At which biaxial strain in the (001) plane does the maximum zone-centre phonon frequency without LO shift of ScAlN2 (P-4m2) reach 684 cm⁻¹, within 2 cm⁻¹? Calculations with PBEsol in VASP 6.6.1 answer this. The calculations are limited to -2.4, -1.6, -0.8 and 0 %.

At 0 %, the starting value is 653 cm⁻¹. Since the first run was already at an end of the range and came out too low, all remaining settings lie on one side. −0.8 % is next and gives 663 cm⁻¹. From a straight line through the last two runs, the estimate is −2.48 %. The run at −2.4 %, nearest to it, gives 684 cm⁻¹. With 684 cm⁻¹ at −2.4 %, the target of 684 cm⁻¹ is met after three runs.

The table lists every run above in order.

| strain (%) | max. phonon at Γ, no LO shift (cm⁻¹) |
|---|---|
| 0 | 653 |
| −0.8 | 663 |
| −2.4 | 684 |